Calculations with PET-OMat-S in UPET are run on 12 crystals of space group P-3m1 in turn. The aim is a maximum zone-centre phonon frequency without LO shift of 334 cm⁻¹. The tolerance is 20 cm⁻¹. The mean atomic mass of every candidate is already known and is listed below.

| candidate | mean atomic mass (u) |
|---|---|
| FeCoNi2 | 58.04 |
| TaW2 | 182.88 |
| MgSb2C2 | 58.37 |
| Ti3Al2Mo | 48.92 |
| Co2RuSi6 | 43.05 |
| LuGa2InO6 | 52.52 |
| Al2CuRu3 | 70.12 |
| SrCa2As2 | 63.52 |
| Ta2VC3 | 74.81 |
| CuAuPd2Sn2 | 118.46 |
| Ti4Mo2BN | 51.02 |
| Cr5NiTe6 | 90.36 |

Among crystals of space group P-3m1, a higher mean atomic mass mostly goes with a lower maximum zone-centre phonon frequency without LO shift. The search uses this to choose the next candidate. The search starts with Co2RuSi6. The result is 356 cm⁻¹. The value exceeds the target. A crystal with a higher mean atomic mass is chosen next: Ti3Al2Mo, at 48.92 u. It gives 354 cm⁻¹. The sought crystal has been found. No further candidates are checked.